We sought the biaxial strain in the (001) plane at which ZnTe (zinc blende) had a volume per atom of 29.89 Å³, within 0.05 Å³, and answered the question with PBE in GPAW 26.7.0. Calculations could be performed at -1.2, 0, +1.2 and +2.4 %, and at these settings alone.

The first run, at 0 %, gave 29.26 Å³. The value obtained so far was too low. Since stretching a crystal usually gives it more volume, the next run used +1.2 %, which gave 29.58 Å³. A straight line through the last two runs reached the target at about +2.4 %. The nearest available setting was +2.4 %, which gave 29.89 Å³. It fell within the tolerance, so the search stopped at this point.